The aim was to find the strain along [010] under uniaxial stress that brings the mean nearest-neighbour distance of TaNbAsP (Cm) to 2.5574 Å, within 0.0005 Å. I calculated it with PBE in VASP. The answer has to come from runs at -2.4, -1.2, 0, +1.2 and +2.4 %, as I cannot run at any other setting.

My first run was at +2.4 %, and the result is 2.5677 Å. So far the value is too high. Since stretching a crystal usually moves its atoms apart, I moved to 0 %, which gives 2.5633 Å. Drawing a straight line through the last two points puts the target at about −3.2 %. At −2.4 %, the closest available setting, the result is 2.5574 Å. I accepted this value, since it lies within the tolerance, and made no further runs.

All runs are collected in the following table in the order in which they were carried out.

| strain (%) | mean nearest-neighbour distance (Å) |
|---|---|
| 2.4 | 2.5677 |
| 0 | 2.5633 |
| −2.4 | 2.5574 |